Selecting among crystals that contain lanthanum by their formation energy

Which of 9 crystals that contain lanthanum has a formation energy of -3.598 eV/atom, within 0.100 eV/atom? The formation energy was calculated for one candidate at a time with r2SCAN in the unnamed code.

The table below lists the mean atomic mass of each candidate, which is already known.

| candidate | mean atomic mass (u) |
|---|---|
| CaLaSn (P6_3/mmc) | 99.2 |
| La2LuAl3O9 (P-3m1) | 45.2 |
| La2MgTlAg4 (P4/mmm) | 117.2 |
| SrLaNb2O6 (I-42m) | 50.8 |
| La4Pt4Bi3Sb (P-43m) | 173.7 |
| LaNi2SiPb (I4mm) | 98.3 |
| La3Lu (Imm2) | 147.9 |
| LaSc2BiO6 (P-3m1) | 53.4 |
| Ba2LaTaO6 (P4/mmm) | 69.1 |

In earlier results for crystals that contain lanthanum, crystals with a higher mean atomic mass have mostly shown a higher formation energy. This observation is used to choose among the candidates.

1. A first calculation on Ba2LaTaO6 yields -3.094 eV/atom.
2. The value lies above the target. LaSc2BiO6, whose mean atomic mass is lower at 53.4 u, is therefore calculated next and gives -3.085 eV/atom.
3. Contrary to the rule of thumb, the result for LaSc2BiO6 moved away from the target, so the mean atomic mass is evidently not the only factor. The search continues. As the result exceeds the target, the search moves to a lower mean atomic mass. The next candidate, La2LuAl3O9 (45.2 u), yields -3.536 eV/atom.

This crystal meets the target within the tolerance and is the one sought.